## Setting the density of CdHgSeS (R3m) by means of the pressure

To find the pressure that gives CdHgSeS (R3m) a density of 6.39 g/cm³ within 0.02 g/cm³, I ran a series of PET-MAD-S 1.6 calculations with UPET 0.3.1. Only a fixed set of settings could be run, namely 0, 1, 2 and 4 GPa.

A first run at 4 GPa resulted in 6.84 g/cm³. The last result was too high, and because pressure raises the density, the following run used 1 GPa. It returned 6.52 g/cm³. From a straight line through the previous two runs, I estimated about −0.2 GPa. The nearest setting available was 0 GPa, where the value came out as 6.40 g/cm³. With this value inside the tolerance, I ended the search, having made three runs.